### Searching among crystals that contain aluminium for a target elastic constant C12

Among 12 crystals that contain aluminium, we look for an elastic constant C12 of 107 GPa, within 5 GPa. The elastic constant C12 of each candidate is calculated in turn, with MACE-MPA-0 in MACE 0.3.16. The following table gives the volume per atom for each candidate, as obtained in earlier calculations.

```
candidate	volume per atom (Å³)
Al5InSbN5 (P3m1)	13.67
Al2Ga2Sb3P (P-4m2)	27.41
LaAl6 (P4/nbm)	20.42
LuScAl2O6 (R3)	10.63
Al2CuAgO4 (P-6m2)	10.92
Al4Co3Ni4 (P3m1)	12.15
AlIn2P3 (P3m1)	24.53
Sc2AlInS6 (R3)	20.59
Ga3AlN4 (R-3m)	9.37
Al2GaPt2 (P3m1)	16.31
AlIn3Sb3N (P3m1)	29.24
CrAl2B6 (R-3m)	8.09
```

Earlier results for crystals that contain aluminium show that those with a larger volume per atom mostly have a lower elastic constant C12. We use this to guide the choice.

1. The search starts at Al4Co3Ni4, and the elastic constant C12 we obtain is 141 GPa.
2. That is too high, so we turn to a crystal with a larger volume per atom: Al2GaPt2, with 16.31 Å³. It gives 104 GPa.

That is within the tolerance, so this crystal is the one we wanted.